To identify which of 12 crystals of two elements has a maximum zone-centre phonon frequency without LO shift of 261.52 cm⁻¹, within 20.00 cm⁻¹, candidates are calculated singly with PBEsol in SIESTA. The table lists the mean nearest-neighbour distance of the candidates, as obtained in earlier calculations.

| candidate | mean nearest-neighbour distance (Å) |
|---|---|
| SiC (Pmma) | 1.76 |
| ZrB2 (P6/mmm) | 2.06 |
| AlAu2 (I4/mmm) | 2.73 |
| HfO2 (rutile) | 2.08 |
| NiRu (P4/mmm) | 2.56 |
| Li3P (P6_3/mmc) | 2.48 |
| VW (Cmmm) | 2.63 |
| NiSi (Pmmn) | 2.34 |
| MgIn3 (Cu3Au type) | 3.24 |
| MgCd (CsCl type) | 2.98 |
| FeSi (P2_13) | 2.26 |
| CuSn (NiAs type) | 2.59 |

In earlier results for crystals of two elements, the maximum zone-centre phonon frequency without LO shift is mostly lower when the mean nearest-neighbour distance is larger. This relation is used to select the next candidate.

The search starts with MgCd, which gives 208.96 cm⁻¹. Too low. Moving to a smaller mean nearest-neighbour distance, the next candidate is AlAu2 (2.73 Å), with a result of 222.15 cm⁻¹. The linear estimate from the last two results is a mean nearest-neighbour distance of about 1.98 Å. ZrB2, with 2.06 Å, is the nearest remaining candidate. Its result is 803.89 cm⁻¹. Linear estimation from the last two results places the target near a mean nearest-neighbour distance of 2.68 Å. The closest remaining candidate is VW, at 2.63 Å, which gives 279.65 cm⁻¹. This lies inside the tolerance, which identifies this crystal as the one sought.